The minimum direct gap is to be 0.991 eV, within 0.070 eV, for one of 10 crystals of space group P-6m2. Candidates are calculated singly with r2SCAN, using the unnamed plane-wave code.

The following table lists the formation energy for each candidate, taken from earlier calculations.

| candidate | formation energy (eV/atom) |
|---|---|
| ScZn2Te3F | -1.155 |
| La2BeAs2Te | -1.150 |
| Cd2BrCl3 | -1.132 |
| Mg4Se3S | -1.470 |
| Sc2AlBiO6 | -2.749 |
| Ba3BiP | -0.975 |
| Ca3BiP | -0.946 |
| CsBa2AsBr2 | -1.910 |
| K2ZnCdSb2 | -0.494 |
| Sr3BiP | -0.944 |

Among crystals of space group P-6m2, a higher formation energy has mostly gone with a smaller minimum direct gap in earlier results, and we use this to choose. Starting with CsBa2AsBr2, the calculated minimum direct gap is 1.361 eV. Too high. We therefore take Mg4Se3S, whose formation energy is higher (-1.470 eV/atom), and obtain 2.902 eV. The result for Mg4Se3S moved away from the target, against the rule of thumb, so the formation energy is not all that counts. The search continues. Since the value exceeds the target, we choose a higher formation energy: K2ZnCdSb2 (-0.494 eV/atom), which gives 0.230 eV. Linearly, the target corresponds to a formation energy of about -0.772 eV/atom. Among the remaining crystals, Sr3BiP, with -0.944 eV/atom, is nearest. It gives 0.494 eV. Below target, so the next candidate has a lower formation energy. This is ScZn2Te3F, at -1.155 eV/atom, giving 0.967 eV. This is the crystal we were looking for, so the search ends here.